Among 13 crystals of space group R3m that contain oxygen, we want one whose minimum direct gap comes to 3.503 eV, within 0.100 eV. Calculations run one candidate at a time with LDA in FLEUR MaX-R8.1. Before these calculations, all structures were relaxed with PBEsol. Below is the mean atomic mass for all candidates, known before the search starts.

```
candidate  mean atomic mass (u)
Al2O3                      20.4
Zn3AlInO6                  39.4
KNbO3                      36.0
LiCoSeO                    40.2
ZnAlInO4                   38.7
BaTiO3                     46.6
Zn3GaInO6                  43.3
MgGaInO4                   39.0
ZrGe2SnO6                  45.1
Sc2O3                      27.6
InGaZnO4                   44.8
AlInCdO4                   45.5
MgAlInO4                   32.9
```

In earlier results for crystals of space group R3m that contain oxygen, the ones whose mean atomic mass is higher mostly have a minimum direct gap that is smaller, so the mean atomic mass is a useful guide here. The search begins with BaTiO3. Its minimum direct gap is 2.610 eV. Below the target. LiCoSeO has a lower mean atomic mass, 40.2 u, and gives 0.605 eV. The result for LiCoSeO moved away from the target, against the rule of thumb, so the mean atomic mass is clearly not all that counts. We carry on with the search. A crystal with a lower mean atomic mass is required, as the last value is too low. Sc2O3, whose mean atomic mass is 27.6 u, yields 3.512 eV. That matches the target of 3.503 eV, and the search ends after three runs.